The task is to find the strain along [0001] under uniaxial stress at which Al3Sb2As (P3m1) has a transverse strain of 0.32 %, to within 0.07 %. The calculations use PBEsol in VASP 6.6.1. Only the following settings are available for runs: -3, -1.5, +1.5 and +3 %.

At +3 %, the starting point, the result is −0.63 %. At this stage the value is too low. Physics helps with the next step: a crystal that is stretched in one direction usually shrinks across it. We therefore choose +1.5 %, which gives −0.33 %.

If the value changes linearly, the target lies at about −1.8 %. So we take −1.5 %, the nearest setting, and find 0.35 %. That is within the tolerance, and the search is complete.